Calculations with PBE+D3(BJ) in GPAW 26.7.0 determine the density of 14 crystals of space group P3m1, one at a time, until one comes to 7.043 g/cm³, within 0.200 g/cm³. The mean atomic mass is already known for each candidate:

```
candidate     mean atomic mass (u)
Sn3SeS5                         66
GaAlAs2                         62
ZrHfVSe6                        88
Ti2Re2SeS7                      64
HfTa2SeS5                       87
Ge3SnSeS7                       53
TaMo2SnSe4S4                    78
Al3As2P                         44
Bi7AsS4                        139
Bi5SbTe6                       161
TiWSe3S                         83
Cu2PI                           71
V2WMoS8                         53
Pt3Te2Se3S                     123
```

The choice among crystals of space group P3m1 is guided by earlier results. Within crystals of space group P3m1, a higher mean atomic mass mostly comes with a higher density. First, Ti2Re2SeS7 is calculated: 6.000 g/cm³. Since the value is below the target, TiWSe3S is chosen for its higher mean atomic mass of 83 u. Its result is 7.039 g/cm³. This crystal meets the target of 7.043 g/cm³, so the search stops here.